We searched 11 crystals that contain indium for one with a mean nearest-neighbour distance of 2.17 Å, within 0.04 Å, computing the mean nearest-neighbour distance of each candidate in turn with r2SCAN in VASP. The candidates and their known mean atomic mass are as follows.

\begin{tabular}{lrr}
\hline
candidate & structure & mean atomic mass (u) \\
\hline
In2Au9Sn & P-3m1 & 176.8 \\
Al3InO6 & R3 & 29.2 \\
Al2GaInN4 & Pm & 36.8 \\
AlIn5As6 & Pmm2 & 87.6 \\
GaInO3 & R3m & 46.5 \\
AlIn2BAs4 & Pmm2 & 70.9 \\
MnInNi2 & Heusler & 71.8 \\
InAu & rock salt & 155.9 \\
Sc3In4BN8 & P3m1 & 44.8 \\
AlIn3Se4 & Pm-3m & 85.9 \\
Ga3In2Sb4As & Cm & 100.1 \\
\hline
\end{tabular}

Earlier results for crystals that contain indium show that those with a higher mean atomic mass mostly have a larger mean nearest-neighbour distance, which guides the choice among these candidates.

1. The search began with Sc3In4BN8, with a result of 2.02 Å.
2. The result is under the target, so the next choice was AlIn2BAs4, with its higher mean atomic mass of 70.9 u. It gives 2.33 Å.
3. The last two results, taken on a straight line, call for a mean atomic mass near 57.4 u, and the best match remaining, GaInO3 with 46.5 u, gives 2.04 Å.

Taken together, the results so far and the rule guiding the search place the wanted crystal at a mean atomic mass between 46.5 u and 70.9 u, but none of the remaining untried candidates falls in that range. The closest result was that of GaInO3, at 2.04 Å, so the search ends here after three runs without a match.